For InAlN2 (P3m1), the pressure giving a minimum direct gap of 1.41 eV within 0.01 eV is sought by calculation (r2SCAN, VASP). Only the following settings are open for runs: 0, 1.5, 3, 4.5 and 6 GPa.

First run at 0 GPa: 1.38 eV.
The starting setting was the end of the available range, and its value was too low. The search can move in one direction only. Next: 1.5 GPa, giving 1.41 eV.
That meets the target 1.41 eV within tolerance. Search stopped after two runs.